## Matching a volume per atom within crystals of space group I4/mmm

The goal is to find, among 15 crystals of space group I4/mmm, one with a volume per atom of 16.3 Å³ ± 0.9 Å³. Each candidate is calculated with PBE+D3(BJ) in the unnamed code. The mean atomic mass is available for each candidate beforehand:

| candidate | mean atomic mass (u) |
|---|---|
| Rb2As | 82.0 |
| Ga3Sb | 82.7 |
| PbSe | 143.1 |
| Rb | 85.5 |
| In | 114.8 |
| Ga | 69.7 |
| Al2Cu | 39.2 |
| Br | 79.9 |
| Sn | 118.7 |
| TiAl3 | 32.2 |
| Be | 9.0 |
| Ba2HfO4 | 73.9 |
| CaF4 | 23.2 |
| Se3Br | 79.2 |
| I | 126.9 |

For crystals of space group I4/mmm, earlier results link a higher mean atomic mass to a larger volume per atom in most cases. This trend guides which candidate is tried next.

Starting with Sn, we obtain a volume per atom of 26.5 Å³.

Since the value is too high, we choose Rb, whose mean atomic mass is lower at 85.5 u. The result is 86.0 Å³.

The result for Rb moved away from the target, against the rule of thumb, so the mean atomic mass is not all that counts. Since the value is too high, we choose Be, whose mean atomic mass is lower at 9.0 u. The result is 7.3 Å³.

A linear estimate from the last two results points to a mean atomic mass near 17.7 u. The closest remaining candidate is CaF4, at 23.2 u, with a result of 14.6 Å³.

From a linear estimate, the target lies at a mean atomic mass of about 26.5 u. Among the candidates left, TiAl3 is closest with 32.2 u, giving 15.3 Å³.

The last two results, on a straight line, reach the target at a mean atomic mass of about 45.1 u. We take Al2Cu (39.2 u), the nearest remaining, and get 15.5 Å³.

The search therefore ends here, with this crystal as the one sought.